# SiGe2Sn (P6_3mc) and biaxial strain in the (0001) plane: a step-by-step search for a wanted volume per atom

In this example we want to find the biaxial strain in the (0001) plane at which the volume per atom of SiGe2Sn (P6_3mc) comes to 25.6 Å³, within 0.1 Å³. We answer this with calculations using PBEsol in GPAW. Only -1.6, -0.8, 0, +0.8 and +1.6 % are available as settings for the runs, and any answer must be chosen from among them.

We begin with a first run at 0 %, which gives 24.9 Å³. Since the result so far is too low and since stretching a crystal usually gives it more volume, the sensible next step is +0.8 %. Running it gives 25.3 Å³.

From a linear estimate based on the latest two runs, the target should be reached at about +1.40 %. We choose +1.6 % as the nearest setting and obtain 25.6 Å³. That result is close enough to the target, 25.6 Å³, and the search ends after three runs.

Before moving on, let us collect the runs we have just described in one table, keeping the order in which they were done.

```
strain (%)  volume per atom (Å³)
0                           24.9
0.8                         25.3
1.6                         25.6
```